At which biaxial strain in the (10-10) plane does the minimum direct gap of YScGa2O6 (P-3m1) reach 3.158 eV, within 0.030 eV? We answer this with PBEsol calculations in Quantum ESPRESSO 7.5. Runs are only possible at the following settings: -3, -1.5, 0, +1.5 and +3 %.

The first run, at 0 %, gives 3.007 eV.

That falls short of the target, but with one point we cannot say which way to move. A run at +3 % gives 2.686 eV.

From a linear estimate based on the last two runs, the target lies at about -1.4 %. Running at -1.5 %, the nearest available setting, yields 3.149 eV.

This meets the tolerance, and the search ends here, having taken three runs in total.